Objective: the share of Al replaced by In at which AlFeCo2 (Heusler) has a Young's modulus of 199.1 GPa, to within 4.0 GPa. Method: MACE-MPA-0 as implemented in MACE 0.3.16. Calculations are available only at the following settings: 0, 33.3, 66.7 and 100 %.

The first setting, 100 %, yields 177.3 GPa. An extreme setting was tried first. Its result was too low, which leaves only the settings on one side of it. Of these, 33.3 % is run next and gives 232.0 GPa. Taking the last two results as linear gives about 73 % for the target. The nearest available setting is 66.7 %, with 200.4 GPa. As this is within tolerance of the target value, no further runs are needed.